Matching a wanted band gap within a set of crystals that contain gallium

Which of 10 crystals that contain gallium has a band gap of 1.663 eV, within 0.050 eV? The band gap is calculated for one candidate at a time with B3LYP in PySCF. The geometries were not optimised in these runs but taken from relaxations performed with r2SCAN.

The mean atomic mass of each candidate is already known and is listed below.

| candidate | mean atomic mass (u) |
|---|---|
| GaAl3As4 (P-43m) | 56 |
| AlGaIn2As4 (P-42m) | 78 |
| AlGa2BP4 (Cm) | 38 |
| Ga4SbAs3 (P-43m) | 78 |
| GaSb (zinc blende) | 96 |
| GaAs (zinc blende) | 72 |
| Al2Ga2SbAs3 (Cmm2) | 67 |
| AlGa2BAs4 (Cm) | 60 |
| AlGa3Sb4 (Amm2) | 90 |
| GaN (zinc blende) | 42 |

For crystals that contain gallium, previous results indicate that the band gap is mostly smaller where the mean atomic mass is higher. The choice of candidates is guided accordingly. The search starts with GaSb, and the result is 0.891 eV. The last value being too low, AlGaIn2As4 follows, with a lower mean atomic mass of 78 u. It returns 1.383 eV. Drawing a straight line through the last two points gives a mean atomic mass of approximately 68 u. Among the candidates not yet calculated, Al2Ga2SbAs3 (67 u) is nearest, and it gives 1.663 eV. With this result inside the tolerance, the crystal is identified and the search stops.